### Finding the pressure that gives ZnS (wurtzite) a target heat capacity at 300 K

The aim is to find the pressure at which ZnS (wurtzite) has a heat capacity at 300 K of 22.38 J/(K·mol of atoms) (tolerance 0.04 J/(K·mol of atoms)). Calculations were run with PBEsol in VASP 6.6.1. The available settings are limited to 0, 2.5, 5 and 10 GPa.

At 0 GPa, the starting point, the result is 22.60 J/(K·mol of atoms). The first run used a setting at one end of the available range, and its value was too high. Only settings on one side therefore remain, and the next is 5 GPa, which gives 22.16 J/(K·mol of atoms). From a linear estimate the target should lie at roughly 2.5 GPa. The run is made at 2.5 GPa, the closest available setting, and returns 22.37 J/(K·mol of atoms). This is within the tolerance of the target, so the search ends here.